# Identification of a crystal with a prescribed volume per atom among crystals of space group R-3m

Among 12 crystals of space group R-3m, the one with a volume per atom of 14.64 Å³, within 0.70 Å³, is sought. The volume per atom is calculated for one candidate at a time with LDA in ABINIT. The candidates are listed below together with their mean atomic masses, which are known in advance.

| candidate | mean atomic mass (u) |
|---|---|
| MgO2 | 18.77 |
| AgAu | 152.42 |
| PdRh | 104.66 |
| MnIr | 123.58 |
| CuPd | 84.98 |
| CuPt | 129.31 |
| Bi | 208.98 |
| PtTe | 161.34 |
| PtIr | 193.65 |
| Zr2CN | 52.12 |
| Sb | 121.76 |
| PdMo | 101.19 |

For crystals of space group R-3m, a higher mean atomic mass has been found in earlier results to go mostly with a larger volume per atom, and the selection was guided accordingly.

The first candidate is Sb, for which a volume per atom of 29.48 Å³ is obtained. A crystal with a lower mean atomic mass is required because the result lies above the target. MgO2, with a mean atomic mass of 18.77 u, is calculated next and gives 9.63 Å³. A linear estimate from the two most recent results points to a mean atomic mass of about 44.76 u. The nearest remaining candidate is Zr2CN, with 52.12 u, for which 12.05 Å³ is obtained. A straight line through the last two results places the target at a mean atomic mass of about 87.81 u. Of the remaining candidates, CuPd (84.98 u) comes closest and gives 12.67 Å³. As the value falls short of the target, a candidate with a higher mean atomic mass is chosen, namely PdMo (101.19 u), which yields 14.54 Å³. This is within the tolerance of the target, 14.64 Å³, and this crystal is therefore identified as the one sought. The search ended after five runs.